**Target density within crystals of space group C2/m**

Sought among 12 crystals of space group C2/m: a density of 4.892 g/cm³, within 0.100 g/cm³. Candidates are calculated one at a time with PBE in ABINIT 10.8.3. Mean atomic mass, already known, for each candidate:

| candidate | mean atomic mass (u) |
|---|---|
| K4LiGaF8 | 28 |
| FeH4Cl2O2 | 18 |
| K4LiAlF8 | 24 |
| Li5TaO5 | 27 |
| NaLi2Rh3O6 | 37 |
| Y2Sc3InN6 | 43 |
| Y2Sc3AlN6 | 35 |
| Li2ScBiS4 | 50 |
| Li2ScSbS4 | 39 |
| K4LiInF8 | 31 |
| Sr2HfSnO6 | 57 |
| NaTi2BiO6 | 42 |

For crystals of space group C2/m, earlier results link a higher mean atomic mass mostly to a higher density. The choice of candidates follows this. The first candidate, Sr2HfSnO6, gives 6.853 g/cm³. The result is too high, which points to a lower mean atomic mass. The next candidate is therefore Y2Sc3InN6, with a mean atomic mass of 43 u, and it gives 5.500 g/cm³. By a straight line through the last two results, the target lies near a mean atomic mass of 37 u. NaLi2Rh3O6, at 37 u, comes nearest and gives 5.952 g/cm³. The result for NaLi2Rh3O6 runs against the rule of thumb, showing that more than mean atomic mass matters. The search continues. Since the result is too high, K4LiGaF8 is chosen next for its lower mean atomic mass of 28 u. Its calculated value is 2.850 g/cm³. A straight line through the last two results puts the target at a mean atomic mass of about 34 u. Nearest among those left is Y2Sc3AlN6 (35 u), giving 4.824 g/cm³. Match found after five runs: this crystal meets 4.892 g/cm³ within tolerance.